The aim is to find the strain along [1-100] under uniaxial stress at which W4Te3Se5 (P3m1) has a volume per atom of 21.213 Å³, to within 0.020 Å³. I use PBE+D3(BJ) in VASP. Runs are available at -2.25, -1.5, -0.75 and 0 % and at no other settings.

Starting at 0 %, I get 21.429 Å³. So far the result is too high. Because stretching a crystal usually gives it more volume, the next run used -0.75 %. It gives 21.321 Å³. From a straight line through the last two points, the target lies at roughly -1.50 %. I use -1.5 % and get 21.214 Å³. This result lies within the tolerance of the target, and I stop after three runs.